Which of the crystals that contain cadmium has the wanted minimum direct gap

Our goal is a minimum direct gap of 1.201 eV, within 0.070 eV, among 12 crystals that contain cadmium. We run PBEsol+U in VASP 6.6.1 on one candidate at a time. The table below lists the mean nearest-neighbour distance of each candidate, taken from earlier calculations.

```
candidate   structure  mean nearest-neighbour distance (Å)
ZnCd3Se2S2       P3m1                                2.489
TiCdSb2S6          R3                                2.481
MgCd3Se2S2       P3m1                                2.546
ZnCd2SeS2        Imm2                                2.387
Mg3Cd2O5       I4/mmm                                2.160
CdCu2SnO4        C2/m                                1.900
Ba3CdP2O       P4/mmm                                2.548
Be4CdSe4S        Imm2                                2.239
ZnCdSeS          P3m1                                2.430
BeCd3Se2S2       P3m1                                2.415
Mg4CdSe4S        Imm2                                2.543
Cd2HgSeS2        Imm2                                2.551
```

We can use a trend from earlier results here. For crystals that contain cadmium, those with a larger mean nearest-neighbour distance mostly have a smaller minimum direct gap.

We start with Mg3Cd2O5, which gives 2.075 eV. Too high. We pick BeCd3Se2S2, whose mean nearest-neighbour distance is larger at 2.415 Å, and obtain 0.979 eV. From a straight line through the last two results, the target should sit at a mean nearest-neighbour distance of about 2.363 Å. ZnCd2SeS2, with 2.387 Å, is the nearest remaining candidate and gives 1.197 eV. This is the one we were looking for, found after three runs.